This search looks for the pressure at which TaNbC2 (P-6m2) reaches a minimum optical phonon frequency of 210.1 cm⁻¹, within 0.6 cm⁻¹. I ran the calculations with PBE in VASP 6.6.1. In this setup, runs are possible only at 0, 5, 10 and 20 GPa.

I started at 0 GPa and obtained 206.2 cm⁻¹.

I started at the end of the available range and got a value that was too low. That leaves only the settings on one side, and I continued with 10 GPa, which gave 212.9 cm⁻¹.

The linear estimate from the two latest runs is 5.8 GPa. Taking the nearest setting, 5 GPa, I obtained 209.7 cm⁻¹.

The result lies within the tolerance of the target, so no further runs are needed.

All of the runs above are summarized in the following table, in chronological order.

| pressure (GPa) | min. optical phonon at Γ (cm⁻¹) |
|---|---|
| 0 | 206.2 |
| 10 | 212.9 |
| 5 | 209.7 |